**Screening crystals of two elements for a target minimum direct gap**

Using VASP 6.6.1 with HSE03, the workflow calculates the minimum direct gap of 12 crystals of two elements one by one until it finds a value of 3.4 eV, within 0.2 eV. Before these calculations, the crystal structures had been relaxed with a different method, PBEsol.

Each candidate's mean atomic mass is already known and serves as a guide. The values are listed below.

| candidate | structure | mean atomic mass (u) |
|---|---|---|
| Cd3As2 | P4_2/nmc | 97.4 |
| SiO2 | I-42d | 20.0 |
| CaS | rock salt | 36.1 |
| Ge3N4 | P6_3/m | 39.1 |
| LiH | rock salt | 4.0 |
| CdSe | zinc blende | 95.7 |
| SiSe2 | I-42d | 62.0 |
| OsSe2 | Pnnm | 116.1 |
| MgH2 | rutile | 8.8 |
| HfO2 | P4_2/nmc | 70.2 |
| SiGe7 | P3m1 | 67.1 |
| TiO2 | P4_2/nmc | 26.6 |

Earlier results for crystals of two elements indicate that a higher mean atomic mass mostly goes with a smaller minimum direct gap, and the workflow uses this to choose among the candidates.

1. The search starts with LiH, and the calculation gives 3.8 eV.
2. With the last result too high, MgH2 is chosen next for its higher mean atomic mass of 8.8 u. Its calculation gives 5.5 eV.
3. Contrary to the rule of thumb, MgH2 lands further from the target, so the mean atomic mass cannot be the only factor. The search goes on. With the last result too high, Ge3N4 is chosen next for its higher mean atomic mass of 39.1 u. Its calculation gives 3.3 eV.

This crystal is therefore the one the search was looking for, and the search ends after three runs.